# Finding the biaxial strain in the (0001) plane that gives MgZnSe2 (P3m1) a chosen basal-plane lattice thermal conductivity at 300 K

At what biaxial strain in the (0001) plane does the basal-plane lattice thermal conductivity at 300 K of MgZnSe2 (P3m1) come to 15.46 W/(m K), within 0.10 W/(m K)? I answered this with PET-MAD-S 1.6+D3(BJ) calculations in UPET. It should be said that runs could only be carried out at -1, 0, +1 and +2 %, and no intermediate settings were considered.

A first run was made at +2 %, and the result is 13.95 W/(m K).

The first run used the setting at one end of the available range, and the value it gave was too low. This meant that only the settings on one side of it were left to try, so the next run used 0 %, which gave 16.34 W/(m K).

A straight line through the last two runs reaches the target at about +0.7 %. The nearest available setting is +1 %, which gives 15.41 W/(m K).

The result is within the tolerance of the target, so the search finished after three runs.

For reference, every run is summarised in the following table in the order it was performed.

```
strain (%)	basal-plane lattice thermal conductivity at 300 K (W/(m K))
2	13.95
0	16.34
1	15.41
```